I searched 13 crystals of space group P4/mmm that contain fluorine for a lattice parameter c of 7.9131 Å, with a tolerance of 0.0500 Å, calculating one candidate at a time with rev-vdW-DF2 in VASP 6.6.1.

These are the candidates and their mean atomic mass, which I already had.

```
candidate   mean atomic mass (u)
K2CdBr2F2                     55
NiSiF6                        25
Rb2CdCl2F2                    56
Cs2CdCl2F2                    70
Na2CdCl2F2                    38
Li2MgCuF6                     22
Li2MgCdF6                     26
MnSiF6                        25
K2CdCl2F2                     43
ZnSiF6                        26
Li2MgZnF6                     22
Li2MgHgF6                     35
K2CdI2F2                      69
```

Earlier results for crystals of space group P4/mmm that contain fluorine suggest that the lattice parameter c is mostly larger when the mean atomic mass is higher. That guided my choice.

1. I started with K2CdCl2F2, which gives 8.9082 Å.
2. Since the value is too high, the next choice is Li2MgZnF6, whose mean atomic mass is lower at 22 u. The result is 7.8998 Å.

So this is the crystal I was looking for.